# Effective electron mass among crystals that contain tellurium

Goal: among 9 crystals that contain tellurium, find one with an effective electron mass of 0.15 mₑ, within 0.01 mₑ. Effective electron mass is calculated one candidate at a time with SCAN+rVV10 in VASP 6.6.1. Earlier calculations supply band gap for all candidates, listed below.

```
candidate,structure,band gap (eV)
ScSiTe3,P-31m,0.807
Mg4Te3S,Cm,2.379
Sb2Te2Se3,C2/m,0.562
AlGaTe5,I-4,1.387
LiIn3Sb2Te2,P-4m2,0.383
Al3CuP2Te2,P-4m2,0.773
InGeTe3,P-31m,0.631
Bi4Te4SO,P2/m,0.334
CdTe,wurtzite,0.988
```

Among crystals that contain tellurium, earlier results link a larger band gap to a larger effective electron mass in most cases. The search uses this to pick the next candidate. First candidate: Al3CuP2Te2. Effective electron mass: 0.40 mₑ. This is too high, so a crystal with a smaller band gap comes next: Bi4Te4SO, whose band gap is 0.334 eV. It gives 0.06 mₑ. The last two points, joined by a straight line, reach the target at band gap ≈ 0.450 eV. Next LiIn3Sb2Te2 (0.383 eV): 0.05 mₑ. LiIn3Sb2Te2 goes the wrong way. Band gap alone does not decide the outcome. Result too low. Next candidate InGeTe3, band gap 0.631 eV, larger than before. Result 0.15 mₑ. Match found after four runs: this is the crystal that was sought.